Using VASP 6.6.1 with PBEsol, runs at several values of the share of B replaced by Ga are made until the density of BP (zinc blende) is within 0.06 g/cm³ of 3.03 g/cm³. Runs are available only at the following settings: 0, 25, 50, 75 and 100 %.

The first calculation is done at 25 % and comes out at 3.48 g/cm³.
The value is above the target, and a single run cannot tell the direction. A second run at 0 % gives 3.00 g/cm³.
That falls within the tolerance, which completes the search in two runs.